We want to know at which biaxial strain in the (0001) plane the maximum atomic spin moment of Mn3Fe2Pt (P-3m1) comes to 2.476 μB, allowing 0.006 μB either way. LDA calculations in VASP will tell us. All calculations start from structures relaxed beforehand with PBEsol. Keep in mind that runs exist for -3.6, -2.4, -1.2 and 0 % only.

Starting at 0 %, we obtain 2.488 μB. With −2.4 %, the next run gives 2.426 μB. This is the only direction left, because the first run used the last setting at one end of the range and its value was too high. One of the runs at −2.4 % and 0 % is above the target and the other below, so we go to −1.2 % in between. The result is 2.458 μB. Between −1.2 % and 0 % there is no other setting to try, and the target of 2.476 μB falls between their results. Neither result is within the tolerance. We report 0 % as the closest, with 2.488 μB, and note that a straight line between the two results crosses 2.476 μB at about −0.5 %.